**Finding a crystal with a given band gap among crystals that contain potassium**

We are looking for a band gap of 1.080 eV, within 0.100 eV, among 14 crystals that contain potassium. The band gap is calculated for one crystal at a time, with PBEsol in ABINIT 10.8.3. The structures used here were relaxed beforehand with PBE. For every candidate the mean atomic mass is already known. Here it is:

| candidate | mean atomic mass (u) |
|---|---|
| K2Zn3P2I2 (Ima2) | 65.56 |
| KW (CsCl type) | 111.47 |
| KLiTa2O6 (R32) | 50.39 |
| K2Zn3P2Br2 (Ima2) | 55.12 |
| KNbSO2 (P4mm) | 39.21 |
| K3W (Fm-3m) | 75.28 |
| KNbO3 (Amm2) | 36.00 |
| KHF2 (I4/mcm) | 19.53 |
| K4AgAuSb2 (C2/m) | 88.09 |
| KW3 (Fm-3m) | 147.65 |
| KAs4IO6 (P6/mmm) | 46.81 |
| K5ICl4 (P4/mmm) | 46.42 |
| K2BaSi4 (Ima2) | 46.84 |
| KAuS5 (Ibam) | 56.62 |

This trend holds for crystals that contain potassium in earlier results: a higher mean atomic mass mostly comes with a smaller band gap. It helps us decide which candidate to try.

The first candidate is KW3. Its band gap comes out as 0.000 eV. Since the result is too low, KW comes next. Its mean atomic mass of 111.47 u is lower. The calculation gives 0.000 eV. This is too low, so a crystal with a lower mean atomic mass is chosen next: K4AgAuSb2, with a mean atomic mass of 88.09 u. It gives 1.027 eV. This crystal fits the target, and the search is done.